Runs with rVV10 in the unnamed plane-wave code were made to find the number of layers at which GeSnSe2 (Pmc2_1) had a mean nearest-neighbour distance of 2.6749 Å, within 0.0009 Å. Only the settings 1, 2, 3 and 5 layers were available for the runs.

A first calculation was made at 3 layers. The result was 2.6706 Å. The result was too low. With only one point, the direction was unknown, so 1 layer was tried next, and it gave 2.6577 Å.

The step had moved the value the wrong way. A run on the other side, at 5 layers, gave 2.6752 Å. The result lay close enough to the target of 2.6749 Å, so the search stopped here.